To find a crystal with a surface energy of 1.446 J/m² (within 0.040 J/m²) among 11 films that contain zinc, I ran PET-OMAD-S+D3(BJ) calculations in UPET, one candidate after another.

The table below gives the mean nearest-neighbour distance for each candidate, taken from earlier calculations.

<table>
<tr><th>candidate</th><th>crystal structure</th><th>film</th><th>mean nearest-neighbour distance (Å)</th></tr>
<tr><td>ZnS(11-20)</td><td>wurtzite</td><td>5.7 Å</td><td>2.257</td></tr>
<tr><td>Mg3Zn2HgO6(100)</td><td>C2</td><td>14.7 Å</td><td>1.955</td></tr>
<tr><td>ZnBeCdSe3(11-20)</td><td>P3m1</td><td>7.9 Å</td><td>2.318</td></tr>
<tr><td>ZnCdSe2(010)</td><td>Cm</td><td>10.3 Å</td><td>2.448</td></tr>
<tr><td>ZnCdF4(010)</td><td>Cmmm</td><td>14.0 Å</td><td>2.059</td></tr>
<tr><td>K4ZnAs2(11-20)</td><td>R-3m</td><td>14.2 Å</td><td>2.809</td></tr>
<tr><td>MgZn2SeS2(11-20)</td><td>P3m1</td><td>5.9 Å</td><td>2.304</td></tr>
<tr><td>MgZnSeS(11-20)</td><td>R3m</td><td>8.0 Å</td><td>2.329</td></tr>
<tr><td>MgZn3O4(010)</td><td>Cm</td><td>6.6 Å</td><td>1.899</td></tr>
<tr><td>Ta2ZnO6(001)</td><td>C2</td><td>17.5 Å</td><td>1.869</td></tr>
<tr><td>Zn3Se2S(100)</td><td>Cmc2_1</td><td>11.7 Å</td><td>2.326</td></tr>
</table>

For films that contain zinc, previous results suggest that where the mean nearest-neighbour distance is larger, the surface energy is mostly lower. I let that guide the search.

The search began with Ta2ZnO6(001), giving 1.686 J/m².

That is too high, so the next candidate had a larger mean nearest-neighbour distance: ZnCdF4(010), at 2.059 Å. It gave 0.585 J/m².

Drawing a straight line through the two latest results gives about 1.910 Å for the mean nearest-neighbour distance. MgZn3O4(010), at 1.899 Å, is the nearest of the remaining crystals, and its result was 1.466 J/m².

So this is the crystal in question, and the search ended after three runs.